The search covers 13 crystals of three elements. The goal is a band gap within 0.200 eV of 4.912 eV, computed with PBE+D4 in VASP for one candidate after another. The crystal structures had been relaxed with PBEsol before these calculations. The mean atomic mass of each candidate is known in advance and given below.

| candidate | structure | mean atomic mass (u) |
|---|---|---|
| BaAl2Te4 | I422 | 100 |
| InCu7O4 | C2/m | 52 |
| TlCu7O4 | C2/m | 59 |
| CaAl2Si2 | P-3m1 | 30 |
| MgCd3Te4 | Cmmm | 109 |
| MgCd3S4 | Cmmm | 61 |
| RbKBi4 | I-4m2 | 160 |
| CaSO4 | F-43m | 23 |
| Mg3CdF8 | Cmmm | 28 |
| SrCd2Ag | P4/mmm | 105 |
| MgCd3Se4 | Cmmm | 85 |
| LaGaIn | P-6m2 | 108 |
| GaInO3 | R-3 | 47 |

The choice follows a trend from earlier results for crystals of three elements: where the mean atomic mass is higher, the band gap is mostly smaller.

For BaAl2Te4, the first candidate, the calculated band gap is 1.409 eV. The last result is below the target, so CaSO4 follows, whose mean atomic mass of 23 u is lower. It yields 5.015 eV. This crystal is the match, and the search concludes.